Work function of HfP (P6_3/mmc) tuned by thickness of a film with (11-20) faces

Goal: a work function of 4.020 eV (within 0.020 eV) for HfP (P6_3/mmc), to be reached by adjusting the thickness of a film with (11-20) faces. All runs used r2SCAN in the unnamed plane-wave code. Runs were possible only at 3.6, 5.4, 7.3 and 9.1 Å.

The series began at 5.4 Å, with a result of 4.059 eV. Too high. With only one point the direction was not known, so a second run followed at 7.3 Å, giving 4.013 eV. The search ended here, since the result was inside the tolerance. Total: two runs.